Looking through crystals that contain strontium for a set mean nearest-neighbour distance

Among 14 crystals that contain strontium, we look for a mean nearest-neighbour distance of 2.620 Å, within 0.040 Å. Calculations with PBEsol in GPAW handle one candidate at a time.

We already know the mean atomic mass of all candidates. Here it is:

```
candidate,structure,mean atomic mass (u)
SrCu2O2,I4_1/amd,49.34
SrCu2As2,I4/mmm,72.91
SrHf2PbO6,P4/mmm,74.78
Sr2TaAlS6,C2/m,57.55
BaSrMn2O6,P6_3/mmc,43.08
Sr2ZrMoO6,P4/mmm,45.84
SrLi2,cubic Laves,33.83
BaSrHgAs2,P3m1,115.08
SrGeS3,cubic perovskite,51.29
Ba2SrZr3O9,Cmmm,52.00
BaSrP4O12,P2/m,30.05
Sr2TiI2N2,I4/mmm,72.13
Sr3LaTaAl3O12,Amm2,42.78
SrCaTi2O6,I4mm,31.94
```

For crystals that contain strontium, the mean atomic mass and the mean nearest-neighbour distance tend to rise together. Earlier results show that a higher mean atomic mass mostly means a larger mean nearest-neighbour distance. The search follows that hint.

Starting with Sr2TaAlS6, we get 2.496 Å. The result is too low. The next pick is Sr2TiI2N2, with a higher mean atomic mass of 72.13 u. It returns 2.522 Å. That is too low, so the next candidate should have a higher mean atomic mass. The choice is SrCu2As2, whose mean atomic mass is 72.91 u. It gives 2.613 Å. It lies within the tolerance, so this is the crystal that was sought. The search took three runs.